Which of 10 films with (11-20) faces that contain phosphorus has a surface energy of 0.64 J/m², within 0.03 J/m²? The surface energy is calculated for one candidate at a time with PBEsol in VASP 6.6.1. Values of the mean nearest-neighbour distance, known from earlier calculations, are listed for all candidates below.

```
candidate         crystal structure   film  mean nearest-neighbour distance (Å)
Al2In3P5(11-20)                 R3m  6.1 Å                                2.432
AlP(11-20)                NiAs type  8.9 Å                                2.427
Ga2SbP(11-20)                  P3m1  4.1 Å                                2.369
In5Sb3AsP(11-20)                R3m  4.5 Å                                2.643
Na4HgP2(11-20)                 R-3m  9.9 Å                                2.631
Al2PN(11-20)                   R-3m  4.7 Å                                2.083
Al2InPN2(11-20)                P3m1  5.2 Å                                1.969
In2AsP(11-20)                  P3m1  4.2 Å                                2.512
AlBPN(11-20)                    R3m  6.3 Å                                1.694
In5As2P3(11-20)                 R3m  6.3 Å                                2.560
```

Previous calculations on films with (11-20) faces that contain phosphorus show that a lower surface energy is mostly found together with a larger mean nearest-neighbour distance. The next candidate is chosen with this in mind.

1. Calculation begins with AlP(11-20), which gives 1.13 J/m².
2. The last value being too high, In5Sb3AsP(11-20) follows, with a larger mean nearest-neighbour distance of 2.643 Å. It returns 0.38 J/m².
3. Drawing a straight line through the last two points gives a mean nearest-neighbour distance of approximately 2.568 Å. Among the candidates not yet calculated, In5As2P3(11-20) (2.560 Å) is nearest, and it gives 0.65 J/m².

This is the crystal that was sought, and the search ends here.